The aim is to find, among 12 crystals of space group P2/m, a crystal whose effective hole mass is 1.33 mₑ within 0.04 mₑ. Each candidate is calculated in turn with PBE in FLEUR MaX-R8.1. The structures used here had earlier been relaxed with PBEsol. The following values of band gap for the candidates come from earlier calculations.

| candidate | band gap (eV) |
|---|---|
| Y6ScInN8 | 0.48 |
| SiGeSn2O8 | 1.51 |
| YScAl2N4 | 0.65 |
| CaSc2Te2Se2 | 0.40 |
| CaYScTe2Se2 | 0.54 |
| CaBrCl | 4.83 |
| YAl2InN4 | 1.47 |
| Y6ScGaN8 | 0.32 |
| Sc3Ga2InN6 | 1.24 |
| AlInCu2O4 | 1.09 |
| Y2ScGaN4 | 0.51 |
| Y2ScInN4 | 0.79 |

Within crystals of space group P2/m, band gap and effective hole mass mostly rise together in earlier results, with a larger band gap giving a larger effective hole mass. This guides which candidate comes next.

The first calculation, for Y6ScInN8, gives 0.44 mₑ. The result is too low. Next is SiGeSn2O8, whose band gap is larger at 1.51 eV, and it gives 1.35 mₑ. This crystal meets the target within the tolerance, which ends the search.